Biaxial strain in the (001) plane as a control on the mean nearest-neighbour distance of Y2Tl2S3O (Pm)

We search for the biaxial strain in the (001) plane that brings the mean nearest-neighbour distance of Y2Tl2S3O (Pm) to 2.620 Å within 0.002 Å, using PET-MAD-S 1.6 in UPET. Runs are available at -2, -1, 0, +1 and +2 % and at no other setting.

Our first run uses +2 % and returns 2.643 Å. It is known that stretching a crystal usually moves its atoms apart. As the present result is too high, the search continues with +1 % and finds 2.633 Å. A straight line through the last two runs reaches the target at about −0.3 %. The nearest available setting, 0 %, gives 2.624 Å. Since the last step goes the right way but stops short, we move on to −2 % and get 2.603 Å. The runs at −2 % and 0 % enclose the target. We choose −1 % in between and obtain 2.613 Å. No available setting meets the tolerance. The neighbouring settings −1 % and 0 % bracket the target of 2.620 Å, yet both miss it. Of the two, 0 % comes closest at 2.624 Å. Linear interpolation places the target at about −0.4 %.